Among 10 crystals of space group Cm, which one has a shear modulus of 51 GPa, within 1 GPa? To answer this, we calculate the shear modulus with MACE-MPA-0+D3(BJ) in MACE, one candidate after another. Each candidate's mean nearest-neighbour distance is available from earlier calculations. These values appear in the table that follows.

```
candidate     mean nearest-neighbour distance (Å)
Ga3InO6                                      1.89
Sn4Se5S3                                     2.64
MgSn5O6                                      2.13
ZrTiPb2O6                                    2.04
Ga8Se7S                                      2.43
Al8Se7S                                      2.42
GaIn4Sb2As3                                  2.62
Al2In3As5                                    2.53
LaLu5ScAlO12                                 2.03
In8Se7S                                      2.64
```

The choice is guided by a trend. For crystals of space group Cm, those with a larger mean nearest-neighbour distance mostly show a lower shear modulus.

We begin with Ga8Se7S. The result is 21 GPa. Too low. We move to a smaller mean nearest-neighbour distance and select Ga3InO6, with 1.89 Å. There the value is 51 GPa. This is the crystal we were looking for.